**Screening crystals of space group P4/mmm for a target bulk modulus**

The task is to identify, among 10 crystals of space group P4/mmm, one with a bulk modulus of 40.2 GPa within 4.0 GPa. Calculations with PET-MAD-S 1.6 in UPET are carried out for one candidate at a time. The candidates and their formation energies, as known from earlier calculations, are summarised below.

```
candidate    formation energy (eV/atom)
NaLiCl2                           -2.06
CsSnICl2                          -1.49
Sr2BiH                            -0.90
SnPbB12                            0.14
Cs4TiSnCl12                       -1.99
Al2SbP                            -0.01
InCu2Au                           -0.04
NaAgICl                           -1.17
Cs3Rb2Cl5                         -2.24
LiAsSe2                           -0.49
```

The choice among the candidates draws on earlier results for crystals of space group P4/mmm, in which those with a higher formation energy mostly also have a higher bulk modulus.

1. The first candidate is Al2SbP, whose bulk modulus comes out as 79.9 GPa.
2. As the value is too high, the search moved to a lower formation energy, taking LiAsSe2 (-0.49 eV/atom). The outcome was 61.8 GPa.
3. From a linear estimate through the last two points, a formation energy of about -1.06 eV/atom is expected to meet the target. NaAgICl, with -1.17 eV/atom, lies closest, and it gave 30.5 GPa.
4. A linear estimate from the last two results suggests a formation energy of roughly -0.96 eV/atom. The closest remaining candidate is Sr2BiH, with -0.90 eV/atom, whose calculation yielded 31.0 GPa.

The search has concluded without a match. On the basis of the results so far and the rule that guided the search, the wanted crystal should have a formation energy between -0.90 eV/atom and -0.49 eV/atom, but none of the untried candidates falls in that interval. The closest result was that of Sr2BiH, at 31.0 GPa.